**Screening crystals of four elements by minimum optical phonon frequency**

The task is to find which of 13 crystals of four elements has a minimum optical phonon frequency of 55.6 cm⁻¹, within 6.0 cm⁻¹. The minimum optical phonon frequency is calculated for one candidate at a time with LDA in VASP 6.6.1.

Earlier calculations have already provided the bulk modulus of these candidates. They are listed here.

| candidate | structure | bulk modulus (GPa) |
|---|---|---|
| AlCuSeS | R3m | 78.32 |
| CrWMo2N4 | P-3m1 | 406.37 |
| Sc2ZnSe2S2 | Cmm2 | 36.97 |
| Cs2RbTaSe8 | I-42m | 23.45 |
| BaCaCl2F2 | P4mm | 62.87 |
| HfTi2CN2 | P-3m1 | 284.34 |
| Cs2Sn2Br3Cl3 | Cm | 27.73 |
| TaNbB2O8 | I-4m2 | 302.26 |
| Mg2SiGeN4 | Pc | 177.19 |
| Zn3CdSe3S | R3m | 70.53 |
| FeCoNiPt | P4mm | 254.54 |
| Al2GaSbAs2 | P3m1 | 65.71 |
| AlGa2InO6 | R3 | 222.07 |

Among crystals of four elements, a higher bulk modulus has mostly gone with a higher minimum optical phonon frequency in earlier results, and the search uses this to choose the next candidate. Our first calculation, for Al2GaSbAs2, gives a minimum optical phonon frequency of 48.3 cm⁻¹. That is too low, so the next candidate has a higher bulk modulus: AlCuSeS, with 78.32 GPa. It gives 53.0 cm⁻¹. AlCuSeS meets the target with 53.0 cm⁻¹, after two runs.